Tuning the isotopically pure lattice thermal conductivity at 300 K of AlBP2 (R3m) by strain along [11-20] under uniaxial stress

Aim: to find the strain along [11-20] under uniaxial stress at which the isotopically pure lattice thermal conductivity at 300 K of AlBP2 (R3m) reaches 58 W/(m K), within 1 W/(m K). Method: PBEsol calculations in VASP. No setting other than -1, 0, +1 and +2 % can be used in the runs.

First setting: 0 %. Result: 61 W/(m K). Too high. To learn which direction lowers it, the next run is at +1 %, which gives 58 W/(m K). This is within the tolerance, and the search ends.